Which of 12 crystals that contain barium has a transverse speed of sound of 4.144 km/s within 0.080 km/s? Candidates are calculated one at a time with r2SCAN in the unnamed plane-wave code. The mean atomic mass of each candidate is already known and is listed below.

| candidate | mean atomic mass (u) |
|---|---|
| BaAl2 (cubic Laves) | 64 |
| BaSrZrTiO6 (I-4) | 46 |
| BaLaTi2O6 (Fm-3m) | 47 |
| Ba8As4H2O (I4/mmm) | 94 |
| BaCd2P2 (P-3m1) | 85 |
| BaRuO3 (cubic perovskite) | 57 |
| Ba3Sn2O7 (I4/mmm) | 63 |
| BaS (rock salt) | 85 |
| BaCd2As2 (P-3m1) | 102 |
| Ba3ZrSn2O9 (P4/mmm) | 59 |
| BaCaTi2O6 (Fm-3m) | 37 |
| BaCa3Sb2O (I4mm) | 74 |

Within crystals that contain barium, earlier results link a higher mean atomic mass to a lower transverse speed of sound in most cases. The selection relies on this.

Candidate 1: BaAl2. Result: 2.815 km/s.

The result is below the target, so the next candidate has a lower mean atomic mass: BaCaTi2O6, at 37 u. It gives 4.844 km/s.

From a straight line through the two latest results, the target corresponds to a mean atomic mass of about 46 u. The next candidate is BaSrZrTiO6, at 46 u, with a result of 4.154 km/s.

This crystal satisfies the requirement, so no further candidates are checked. Total: three runs.